In this example we had 11 point defects in crystals that contain boron and wanted to find one with a maximum gap near the Fermi level of 0.53 eV, within 0.08 eV. We calculated the maximum gap near the Fermi level with LDA in GPAW 26.7.0, one candidate at a time. We began by looking up the distance to the site's neighbours of each candidate, which earlier calculations had already provided. These values are collected here.

| candidate | crystal structure | defect | mean distance to neighbours (Å) |
|---|---|---|---|
| AlBN2 | – | Si-doped, sheet, cell of 32 atoms | 1.7365 |
| BP | zinc blende | S-doped, cell of 54 atoms | 1.9570 |
| CuBS2 | I-42d | 25% Zn | 2.2709 |
| Al3BN4 | P-43m | Si-doped, cell of 32 atoms | 1.7733 |
| BN | – | Si-doped, sheet, cell of 32 atoms | 1.7052 |
| B3SbAs2 | Imm2 | Te-doped, cell of 30 atoms | 2.2262 |
| Ga5BP6 | P3m1 | S-doped, cell of 36 atoms | 2.3922 |
| Al3BAs4 | R3m | Ga-doped, cell of 32 atoms | 2.4056 |
| AlBAs2 | R3m | S-doped, cell of 28 atoms | 1.9857 |
| B2SbAs | R3m | Ge-doped, cell of 28 atoms | 2.4536 |
| AlBO3 | R-3c | 16.7% P | 1.8190 |

We used a trend seen in earlier results for point defects in crystals that contain boron: those with a larger distance to the site's neighbours mostly had a smaller maximum gap near the Fermi level. This guided which candidate we picked.

As the first candidate we took Te-doped B3SbAs2. The result was 0.74 eV. Too high. We moved to a crystal with a larger distance to the site's neighbours and chose CuBS2 with 25% Zn, at 2.2709 Å. Its result was 1.39 eV. The result for CuBS2 with 25% Zn moved away from the target, against the rule of thumb. So the distance to the site's neighbours was not all that mattered. We continued the search. Since the value was too high, the next candidate needed a larger distance to the site's neighbours. We took Ge-doped B2SbAs (2.4536 Å), which gave 0.54 eV. The value lay within the tolerance, so this crystal was the one, and the search was complete after three runs.